# Finding the strain along [001] under uniaxial stress that gives AlFe3C (Pm-3m) a target volume per atom

The task is to find the strain along [001] under uniaxial stress that gives AlFe3C (Pm-3m) a volume per atom of 10.41 Å³, to within 0.01 Å³. The runs use PBEsol in GPAW. Calculations are available only at the following settings: -0.75, 0, +0.75 and +1.5 %.

At 0 %, the result is 10.37 Å³. So far the result is too low. It is known that stretching a crystal usually gives it more volume. The search therefore continues with +1.5 % and obtains 10.46 Å³. The last two runs, joined by a straight line, point to about +0.67 %. The run at +0.75 %, the nearest setting, gives 10.41 Å³. The result is close enough to the target of 10.41 Å³, and the search stops here.